Searching crystals of space group R-3m for a target minimum direct gap

We search 13 crystals of space group R-3m for one with a minimum direct gap of 1.606 eV, within 0.100 eV, computing candidates one by one with LDA in VASP 6.6.1.

The table below lists the formation energy for each candidate, as known from earlier calculations.

| candidate | formation energy (eV/atom) |
|---|---|
| RbLaF4 | -3.9292 |
| Rb2ICl | -1.9277 |
| NaBiF4 | -2.7137 |
| CuScO2 | -2.6777 |
| NaSbF4 | -2.6336 |
| NaAsF4 | -2.4195 |
| KYTe2 | -1.4257 |
| Y3AlN4 | -1.8256 |
| B4C | -0.0311 |
| NaTlS2 | -0.6473 |
| NaInF4 | -2.8156 |
| K2TaNbO6 | -3.0054 |
| LiNbN2 | -1.0479 |

The choice is guided by earlier results for crystals of space group R-3m: where the formation energy is higher, the minimum direct gap is mostly smaller. First up is NaBiF4: 4.444 eV. Too high. Moving to a higher formation energy, we try LiNbN2 (-1.0479 eV/atom) and get 1.338 eV. The linear estimate from the last two results is a formation energy of about -1.1916 eV/atom. KYTe2, with -1.4257 eV/atom, is nearest among those left and gives 1.996 eV. The search ends without a match. Going by the results so far and the rule that guided the search, the wanted crystal should have a formation energy between -1.4257 eV/atom and -1.0479 eV/atom, but none of the untried candidates falls in that range. The closest result came from LiNbN2, at 1.338 eV.